The aim was to find the share of Ge replaced by Sn at which the band gap of GeSe2 (I-42d) reached 2.289 eV within 0.020 eV. This was determined from HSE06 calculations in VASP. All crystal structures had been relaxed with PBEsol before these calculations. The grid of settings comprised 0, 25, 50, 75 and 100 % only.

The first run, at 75 %, gave 2.104 eV.

The value was too low. To establish which way to proceed, a second run was carried out at 100 %, with the result 1.991 eV.

A straight line through the last two runs reached the target at about 34 %. The nearest available setting was 25 %, which gave 2.229 eV.

A linear estimate from the last two runs placed the target near 6 %, so the next run was made at 0 %, the closest available setting. It gave 2.331 eV.

No setting met the tolerance. The target of 2.289 eV lay between the results for 0 % and 25 %, which are neighbouring settings, but neither result was close enough. The closer one was 0 %, with 2.331 eV. Linear interpolation between the two results placed the target at about 10 %.

For reference, the runs were collected in the table below, arranged in the sequence in which they were made.

```
share replaced (%)  band gap (eV)
75                          2.104
100                         1.991
25                          2.229
0                           2.331
```